## Searching among crystals of three elements for a crystal with a chosen minimum direct gap

Which of 10 crystals of three elements has a minimum direct gap of 2.13 eV, to within 0.09 eV? The minimum direct gap is calculated for one candidate after another with optB88-vdW in VASP. All structures come from an earlier relaxation with PBE. The mean atomic mass is already known for each candidate and is listed below.

\begin{tabular}{lrr}
\hline
candidate & structure & mean atomic mass (u) \\
\hline
ZnCdTe2 & P3m1 & 108.2 \\
Sc5InN6 & C2/m & 35.3 \\
ZrHfO4 & P-4m2 & 55.6 \\
GeSnO4 & Pmn2\_1 & 42.6 \\
SnSiO4 & I4\_1md & 35.1 \\
AgAu3S2 & C2/m & 127.1 \\
Ti3GeO8 & Cm & 28.7 \\
ZnCd2S3 & I-4m2 & 64.4 \\
ScInN2 & R-3m & 46.9 \\
TiSiC2 & P6\_3mc & 25.0 \\
\hline
\end{tabular}

For crystals of three elements, earlier results indicate that minimum direct gap mostly falls where mean atomic mass is higher. The search uses this to pick candidates. For the first candidate, Sc5InN6, the minimum direct gap comes out at 1.28 eV. The value lies below the target. A candidate with a lower mean atomic mass is needed. Ti3GeO8, at 28.7 u, gives 2.89 eV. Joining the last two results by a straight line gives a mean atomic mass of about 31.8 u. SnSiO4, with 35.1 u, is nearest among those left and yields 2.19 eV. That matches 2.13 eV closely enough, so the search stops after three runs.